**Matching a target maximum gap near the Fermi level within a set of gallium-doped crystals**

We searched 9 gallium-doped crystals for a maximum gap near the Fermi level of 3.432 eV (within 0.100 eV). The maximum gap near the Fermi level of each candidate was computed in turn with r2SCAN+rVV10 in the unnamed code. We start from the distance to the site's neighbours values of the candidates, which earlier calculations have already provided.

\begin{tabular}{lrrr}
\hline
candidate & crystal structure & defect & mean distance to neighbours (Å) \\
\hline
ZnMoO4 & P2/c & Ga-doped, cell of 24 atoms & 2.00 \\
InS & Pnnm & Ga-doped, cell of 32 atoms & 2.44 \\
WMoSe4 & P-6m2 & Ga-doped, cell of 24 atoms & 2.57 \\
PbO & Pbcm & Ga-doped, cell of 32 atoms & 2.04 \\
In2O3 & R-3c & Ga-doped, cell of 30 atoms & 2.04 \\
BeCd3Se2S2 & Cmm2 & Ga-doped, cell of 32 atoms & 2.42 \\
CdTe & P3\_121 & Ga-doped, cell of 24 atoms & 2.80 \\
Ca2SnO4 & Pbam & Ga-doped, cell of 56 atoms & 2.06 \\
La2MgGeO6 & R-3 & Ga-doped, cell of 70 atoms & 1.96 \\
\hline
\end{tabular}

We are guided by earlier results for gallium-doped crystals, in which a larger distance to the site's neighbours mostly came with a smaller maximum gap near the Fermi level. The search starts with Ga-doped CdTe, which gives 0.292 eV. To bring the result up, we pick a crystal with a smaller distance to the site's neighbours, namely Ga-doped Ca2SnO4 (2.06 Å), and obtain 3.453 eV. The result falls within the tolerance, so this is the crystal the search was after.